Which of the films with (10-10) faces has the surface energy we need

I looked for one of 13 films with (10-10) faces with a surface energy of 2.12 J/m² within 0.09 J/m², calculating the candidates one by one with SevenNet-l3i5 in SevenNet.

The table below gives the mean nearest-neighbour distance for each candidate, taken from earlier calculations.

```
candidate,crystal structure,film,mean nearest-neighbour distance (Å)
AuSn(10-10),NiAs type,3.8 Å,2.8281
Ag2Pd7(10-10),P-31m,8.3 Å,2.7053
InAuO2(10-10),R-3m,4.8 Å,2.0386
In6SbAs3P2(10-10),P31m,12.9 Å,2.6227
FePd(10-10),R-3m,5.5 Å,2.4810
TiVC2(10-10),R-3m,3.5 Å,2.0276
HfTi2N3(10-10),P-3m1,10.6 Å,2.0633
KAgBr2(10-10),P-3m1,7.3 Å,2.9660
AlAs(10-10),wurtzite,14.0 Å,2.4461
InSb(10-10),wurtzite,16.2 Å,2.8552
NbFe2(10-10),P6_3/mmc,4.1 Å,2.3910
Nb2CN(10-10),P-3m1,10.4 Å,2.1772
ZrHfC2(10-10),R-3m,3.8 Å,2.2053
```

Among films with (10-10) faces, a larger mean nearest-neighbour distance usually goes with a lower surface energy, at least in earlier results. That steered which candidates I picked.

I started with HfTi2N3(10-10), which came out at 2.28 J/m². With the result too high, I turned to Nb2CN(10-10), which has a larger mean nearest-neighbour distance (2.1772 Å), and obtained 2.16 J/m². So this is the crystal in question, and the search ended after two runs.